Among 13 crystals that contain selenium, the search looks for one whose minimum direct gap comes to 0.77 eV, give or take 0.05 eV, calculating candidates one by one with PBE+D3(BJ) in GPAW 26.7.0. The geometry of each crystal came from an earlier relaxation with PBEsol, a method other than the one used for the values here. The table below lists the mean atomic mass of each candidate, which is already known.

```
candidate    structure  mean atomic mass (u)
ZnCdTeSe           R3m                 96.09
MgZn3Se4         I-42m                 67.04
Zn2CdSe2S         P3m1                 72.20
Zn3CdTe3Se        P3m1                 96.29
Zn2InAgSe4       I-42m                 83.67
CdHgSnSe4          I-4                106.80
Zn2Cd2TeSe3       P3m1                 90.01
BeCdSeS            R3m                 58.11
ZnIn2Se4           I-4                 87.27
ZnCd2SeS2         Imm2                 72.22
Cd2SeS           P-4m2                 83.96
InSe              Pnnm                 96.90
ZnCdSeS            R3m                 72.21
```

The choice is guided by a trend seen in earlier results for crystals that contain selenium: those with a higher mean atomic mass mostly have a smaller minimum direct gap.

First in line is Zn2Cd2TeSe3, with a calculated minimum direct gap of 0.61 eV.

Since the value is below the target, the search moves to a crystal with a lower mean atomic mass, namely Cd2SeS (83.96 u), which gives 0.80 eV.

That falls inside the tolerance, so this is the crystal the search set out to find.